## The pressure required for a prescribed density in HfTi2TaSi4 (Pmmm)

I ask at which pressure the density of HfTi2TaSi4 (Pmmm) reaches 8.459 g/cm³, within 0.040 g/cm³, and answer this with PBEsol calculations in VASP. Calculations were feasible at 0, 4, 8, 12 and 16 GPa and at no other setting.

The initial run at 4 GPa gives a value of 7.941 g/cm³. At this point my result was too low. It is known that pressure raises the density, so the next setting I chose was 12 GPa, and it yielded 8.314 g/cm³. The last two runs, joined by a straight line, put the target at roughly 15.1 GPa. At 16 GPa, the nearest available setting, I find 8.480 g/cm³. This is close enough to 8.459 g/cm³ to meet the tolerance, and I stopped there.